**Finding the right electron affinity among films with (10-10) faces that contain nitrogen**

Here the search runs over 11 films with (10-10) faces that contain nitrogen: the aim is an electron affinity of 4.93 eV, within 0.07 eV, and each candidate is calculated on its own with PBEsol in GPAW 26.7.0. The crystal structures had already been relaxed with PBE before these calculations were made. The table that follows sets out the band gap for each candidate, taken from earlier calculations.

```
candidate          crystal structure                     film  band gap (eV)
ScAl2Ga3N6(10-10)               P31m                    9.8 Å           2.21
Sc2InN3(10-10)                 P-3m1                    8.5 Å           0.29
Sc2GaN3(10-10)                 P-3m1                    5.5 Å           2.01
ScGa3N4(10-10)                     –  11 Å, Sc at the surface           1.39
Ga3InN4(10-10)                     –  11 Å, In at the surface           0.42
GaAlN2(10-10)                   R-3m                    3.4 Å           0.28
Ga3AlN4(10-10)                     –  11 Å, Al at the surface           1.65
GaN(10-10)                  wurtzite                   11.2 Å           1.50
InN(10-10)                  wurtzite                   12.4 Å           0.28
AlN(10-10)                  wurtzite                    8.1 Å           2.52
ScGaN2(10-10)                   R-3m                    3.6 Å           0.63
```

Earlier results for films with (10-10) faces that contain nitrogen show that those with a larger band gap mostly have a smaller electron affinity, which helps to guide the choice.

The first candidate is Sc2GaN3(10-10), with an electron affinity of 3.41 eV. Too low, so we turn to a smaller band gap, choosing Ga3InN4(10-10) (0.42 eV), which gives 4.47 eV. Since the value is below the target, a crystal with a smaller band gap comes next. GaAlN2(10-10), whose band gap is 0.28 eV, yields 4.95 eV. That settles it: this is the crystal that meets the target of 4.93 eV.